Density of SrTiO3 (cubic perovskite) as a function of biaxial strain in the (111) plane

For SrTiO3 (cubic perovskite), the biaxial strain in the (111) plane is varied until the calculated density equals 5.158 g/cm³ within 0.008 g/cm³. All runs use PBEsol in VASP. Only the following settings can be evaluated: -0.75, 0, +0.75 and +1.5 %.

A first calculation at +1.5 % yields 5.048 g/cm³.

With the result too low, the next setting is chosen on the side indicated by physics: stretching a crystal usually lowers its density. The run at 0 % returns 5.153 g/cm³.

The result is close enough to the target, and the search stops after two runs.